We looked for a crystal among 11 crystals of space group Pmc2_1 that contain oxygen whose minimum direct gap is 1.221 eV, with a tolerance of 0.100 eV. Each candidate was calculated in turn with PBEsol in the unnamed plane-wave code.

For each candidate, the formation energy is known from previous calculations:

```
candidate  formation energy (eV/atom)
TiSiO4                        -2.9246
HfWO5                         -2.4941
SrTaNO2                       -2.4960
WSnO5                         -1.7004
CaAlNO                        -2.0573
SrSc2HfO6                     -3.4277
ZrSiO4                        -3.0415
TiWO5                         -2.3946
SrSc2TiO6                     -3.2250
SrSc2ZrO6                     -3.4227
HfTiO4                        -3.2014
```

Among crystals of space group Pmc2_1 that contain oxygen, earlier results show that a smaller minimum direct gap is mostly found where the formation energy is higher. This guided our choice.

The first candidate is HfTiO4, and its minimum direct gap comes out as 3.107 eV. This is higher than we want, so we went to TiWO5, whose formation energy of -2.3946 eV/atom is higher. We get 1.060 eV. A linear estimate based on the last two results gives a formation energy of about -2.4581 eV/atom. Of the remaining crystals, HfWO5 is closest at -2.4941 eV/atom, and its result is 0.863 eV. Against our rule of thumb, HfWO5 ends up further from the target. This shows that the formation energy is not the only thing that counts, so we continued the search. Since the result lies below the target, I choose a candidate with a lower formation energy. It is TiSiO4 (-2.9246 eV/atom), and the result is 3.765 eV. Drawing a straight line through the two latest results, we expect the target near a formation energy of -2.5472 eV/atom. The closest remaining candidate is SrTaNO2 at -2.4960 eV/atom, which gives 1.182 eV. So this is the crystal we were looking for.